I want to find which of 9 crystals of space group P-4m2 that contain arsenic has a band gap of 0.874 eV, within 0.040 eV. I calculate the band gap one candidate at a time with LDA in FLEUR. Before these calculations I relaxed the structures with r2SCAN.

The mean atomic mass is already known for every candidate and is listed below.

| candidate | mean atomic mass (u) |
|---|---|
| Ga2BiAs | 105.8 |
| AlSbAs2 | 74.6 |
| In2AsP | 83.9 |
| Ga2AsP | 61.3 |
| AlInAs2 | 72.9 |
| GaAlAs2 | 61.6 |
| Al2AsP | 40.0 |
| B2SbAs | 54.6 |
| B2AsP | 31.9 |

For crystals of space group P-4m2 that contain arsenic, earlier results suggest that the band gap is mostly smaller when the mean atomic mass is higher. I pick the next candidate with this in mind.

1. My first calculation is for Al2AsP. The result is 1.137 eV.
2. The result is too high. Next is Ga2AsP, whose mean atomic mass is higher at 61.3 u, and it gives 0.872 eV.

This crystal meets the target within the tolerance, and I stopped after two runs.